# Setting the density of HfTaNb2C4 (Cmmm) by adjustment of pressure

At which pressure does the density of HfTaNb2C4 (Cmmm) come to 10.73 g/cm³, within 0.01 g/cm³? Calculations with PBE, performed in VASP 6.6.1, are used to answer this. Only the following settings can be evaluated: 0, 1.5, 3 and 4.5 GPa.

The search begins at 0 GPa, which gives 10.68 g/cm³.

With the result too low, the next setting is chosen on the side indicated by physics: pressure raises the density. The run at 1.5 GPa returns 10.73 g/cm³.

This is within the tolerance of the target, and the search ends.